# Screening crystals that contain cobalt by mean nearest-neighbour distance

Which of 11 crystals that contain cobalt has a mean nearest-neighbour distance of 2.29 Å, within 0.02 Å? I calculated the mean nearest-neighbour distance for one candidate at a time, using PBE in VASP. Each candidate's mean atomic mass is known beforehand and listed here.

\begin{tabular}{lr}
\hline
candidate & mean atomic mass (u) \\
\hline
CoPtSi4 (P4/mmm) & 61 \\
MgCdCo4O8 (F-43m) & 36 \\
TiAl2Co2W (Pm) & 67 \\
MnFe2Co2 (Fmmm) & 57 \\
TiTaAl5Co (P4/mmm) & 53 \\
CoNi2Cu4 (Imm2) & 62 \\
CoNi3Si4 (Pmc2\_1) & 43 \\
Cd2Co6CN (P4/mmm) & 60 \\
SrCo2AsP (Pmmn) & 62 \\
NaLiCo2O4 (P2/m) & 26 \\
LaCoPO (P4/nmm) & 61 \\
\hline
\end{tabular}

Earlier results for crystals that contain cobalt show that those with a higher mean atomic mass mostly have a larger mean nearest-neighbour distance. I used this to choose the candidates.

First candidate: CoPtSi4, giving 2.36 Å. Above the target. MnFe2Co2 has a lower mean atomic mass, 57 u, and gives 2.44 Å. Against the rule of thumb, MnFe2Co2 moved the value away from the target. The mean atomic mass evidently does not decide alone. I continued from there. Since the value is too high, the next choice is TiTaAl5Co, whose mean atomic mass is lower at 53 u. The result is 2.69 Å. Contrary to expectation from mean atomic mass, the result for TiTaAl5Co lies further from the target. The search continues with another candidate. Since the value is too high, the next choice is MgCdCo4O8, whose mean atomic mass is lower at 36 u. The result is 1.95 Å. A linear estimate through the last two results puts the mean atomic mass at about 44 u. The nearest remaining crystal, CoNi3Si4 at 43 u, gives 2.28 Å. This is the crystal in question. The search is finished after five runs.